Li3In2 (R-3m): which share of Li replaced by Ag gives a formation energy of -0.3716 eV/atom, to within 0.0200 eV/atom? Calculations with PET-MAD-S 1.6 in UPET should answer this. Calculations are limited to the settings 0, 33.3, 66.7 and 100 %.

Began at 66.7 % and got -0.1479 eV/atom.

That is above the target. With only one point the direction is unclear, so a second run at 0 %, giving -0.3810 eV/atom. That meets the target of -0.3716 eV/atom within tolerance. No further runs needed.